Target: a maximum zone-centre phonon frequency without LO shift of 265.9 cm⁻¹, within 10.0 cm⁻¹. Candidates: 10 crystals of four elements. Each is calculated in turn with PET-OMat-S in UPET.

The following table gives the mean nearest-neighbour distance of the candidates. These values come from earlier calculations.

```
candidate	structure	mean nearest-neighbour distance (Å)
ZrHfTaN3	P2_1/m	2.225
K2PtI3Br	Amm2	2.840
Fe2NiPdPt2	Cm	2.615
La2TiBiO6	P4/mmm	2.187
Ti2TaAlRu4	P4/mmm	2.674
ZrHf3Ti4Si8	Pm	2.536
VPtSiGe	Pm	2.486
NbW3Si7Ge	Cm	2.636
Mg2ZnHgTe4	Cm	2.759
TaWSi3Ge	Amm2	2.670
```

Earlier results for crystals of four elements show a trend. Those with a larger mean nearest-neighbour distance mostly have a lower maximum zone-centre phonon frequency without LO shift. This guides the choice of candidates.

1. The first calculation is for VPtSiGe. The result is 402.9 cm⁻¹.
2. Too high. The next pick is Ti2TaAlRu4, whose mean nearest-neighbour distance is larger, at 2.674 Å. It gives 357.9 cm⁻¹.
3. The last result is too high. A crystal with a larger mean nearest-neighbour distance is next. This is K2PtI3Br, with a mean nearest-neighbour distance of 2.840 Å. It gives 196.7 cm⁻¹.
4. A straight line through the last two results puts the target at a mean nearest-neighbour distance of about 2.769 Å. Among those left, Mg2ZnHgTe4 comes nearest, at 2.759 Å. It gives 254.6 cm⁻¹.

Outcome: no crystal found. Range expected for the mean nearest-neighbour distance: 2.674 Å to 2.759 Å. This range follows from the results so far and the search rule. No untried candidate lies within it. Closest result: 254.6 cm⁻¹, obtained for Mg2ZnHgTe4. Runs made in total: four runs.